In this exercise, we search 10 crystals that contain boron for one with a density of 3.52 g/cm³, to within 0.10 g/cm³. Each candidate is calculated separately with PBE in Quantum ESPRESSO 7.5.

The table below lists the mean atomic mass of each candidate, which is already known.

```
candidate        mean atomic mass (u)
Ta3VB4 (Pm)                      79.6
InBSbN (R3m)                     65.3
BN (wurtzite)                    12.4
InBAs2 (P-4m2)                   68.9
VBC2 (R3m)                       21.4
In4B3P7 (Cm)                     50.6
TiB (rock salt)                  29.3
AlB3N4 (P3m1)                    14.4
BN (WC type)                     12.4
B3SbAsN (P3m1)                   40.5
```

For crystals that contain boron, a higher mean atomic mass mostly goes with a higher density, according to earlier results. This helps us decide which candidate to try.

1. Starting with Ta3VB4, we get a density of 12.18 g/cm³.
2. We need a lower result, which points to a lower mean atomic mass. BN (wurtzite), with 12.4 u, gives 3.45 g/cm³.

The calculation for BN (wurtzite) gives 3.45 g/cm³, which meets the target. We needed two runs.